Sought: the biaxial strain in the (010) plane at which NiPtGe (Pm) has an in-plane stress of 0.462 GPa, within 0.030 GPa. Calculations with PBE in SIESTA. Only the settings -1.6, -0.8, +0.8 and +1.6 % are available for runs.

At -1.6 % the value is -1.486 GPa.

As more stretching needs more tensile stress, a value that is too low points to -0.8 %. That run gives -0.747 GPa.

A straight line through the last two results points to about +0.51 %. The nearest setting, +0.8 %, gives 0.406 GPa.

Still short of the target after a step the right way. At +1.6 %, further on, the result is 0.472 GPa.

The search is complete after four runs, as this result lies within tolerance.

Exactly 0.462 GPa lies at about +1.479 %, interpolated between runs.